The band gap across films with (11-20) faces that contain selenium: finding a match

Which of 13 films with (11-20) faces that contain selenium has a band gap of 2.53 eV, give or take 0.10 eV? To answer this, we calculate the band gap of one candidate after another, using r2SCAN in VASP. Before starting, we gather the mean nearest-neighbour distance of each candidate from earlier calculations in the following table.

| candidate | crystal structure | film | mean nearest-neighbour distance (Å) |
|---|---|---|---|
| SnPb2Se3(11-20) | P-3m1 | 8.6 Å | 2.808 |
| Tl3AsSe3(11-20) | R3m | 4.9 Å | 2.659 |
| Zn2CdSe3(11-20) | P3m1 | 4.1 Å | 2.411 |
| ZnCd2TeSe2(11-20) | P3m1 | 8.8 Å | 2.544 |
| Zn2TeSe(11-20) | P3m1 | 6.3 Å | 2.452 |
| ZnCd4Te4Se(11-20) | R3m | 4.5 Å | 2.657 |
| Pb3Se2S(11-20) | P-3m1 | 8.5 Å | 2.798 |
| Sn3Te2Se(11-20) | P-3m1 | 6.5 Å | 2.968 |
| In2TeSe(11-20) | R-3m | 6.4 Å | 2.899 |
| SnPb2Te2Se(11-20) | P-3m1 | 6.6 Å | 3.039 |
| NiTeSe(11-20) | P3m1 | 5.6 Å | 2.366 |
| CdPbSeS(11-20) | P3m1 | 8.1 Å | 2.631 |
| MgSnPbSe3(11-20) | P3m1 | 6.2 Å | 2.652 |

Among films with (11-20) faces that contain selenium, earlier results show that the band gap is mostly smaller when the mean nearest-neighbour distance is larger, which gives us a sensible order in which to test the candidates.

1. We start with SnPb2Se3(11-20), whose band gap comes out as 1.06 eV.
2. Too low. A crystal with a smaller mean nearest-neighbour distance should bring us closer, so we try ZnCd2TeSe2(11-20) with 2.544 Å, which gives 1.83 eV.
3. The result lies below the target. Following the rule of thumb, we pick a crystal whose mean nearest-neighbour distance is smaller, namely Zn2CdSe3(11-20) (2.411 Å), and obtain 2.63 eV.

This crystal is therefore the one we were looking for, and the search ends here.